**Searching over shear strain between [110] and [001] for a target mean nearest-neighbour distance in NbAl2Co (P4/mmm)**

The task is to find the shear strain between [110] and [001] at which NbAl2Co (P4/mmm) has a mean nearest-neighbour distance of 2.724 Å. A result within 0.001 Å counts. We use PET-OMat-S in UPET. The answer must come from the settings we can actually run. Those are 0, +0.75, +1.5 and +2.25 %, and only those.

First try: 0 %. This gives 2.739 Å.

We started at the extreme setting. The value was too high. So we can only move in one direction, and +0.75 % comes next. It gives 2.731 Å.

From a straight line through the last two results, we expect the target near +1.41 %. The nearest setting on offer is +1.5 %. There we get 2.724 Å.

The result lies within the tolerance. The search is over after three runs.